## Selecting, from crystals of space group P3m1 that contain selenium, a crystal of given bulk modulus

Among 13 crystals of space group P3m1 that contain selenium, one with a bulk modulus of 50 GPa within 1 GPa is sought. Candidates are calculated one after the other with PBEsol using VASP. Earlier calculations provide the mean nearest-neighbour distance for every candidate. These values are collected below.

\begin{tabular}{lr}
\hline
candidate & mean nearest-neighbour distance (Å) \\
\hline
Zn3CdSeS3 & 2.351 \\
Zn2Cd2TeSe3 & 2.530 \\
CdHgSeS & 2.563 \\
Cd3HgTe2Se2 & 2.690 \\
Hg2TeSe & 2.704 \\
Mg4Hg2Te3Se3 & 2.653 \\
Mg3CdSeS3 & 2.465 \\
Mg4Se3S & 2.518 \\
Mg6TeSe3S2 & 2.526 \\
Cd3HgSe2S2 & 2.571 \\
ZnCdSe2 & 2.493 \\
Zn6TeSe3S2 & 2.397 \\
MgCdSe2 & 2.592 \\
\hline
\end{tabular}

For crystals of space group P3m1 that contain selenium, previous results suggest that the mean nearest-neighbour distance and the bulk modulus tend to move in opposite directions: those with a larger mean nearest-neighbour distance mostly have a lower bulk modulus. This serves as a guide in the present search.

The first candidate is ZnCdSe2, with a bulk modulus of 57 GPa. This value is too high, so a crystal with a larger mean nearest-neighbour distance is considered next: MgCdSe2, whose mean nearest-neighbour distance is 2.592 Å. It gives 50 GPa. The deviation from the target lies within the tolerance. This crystal is accordingly the one sought, found after two runs.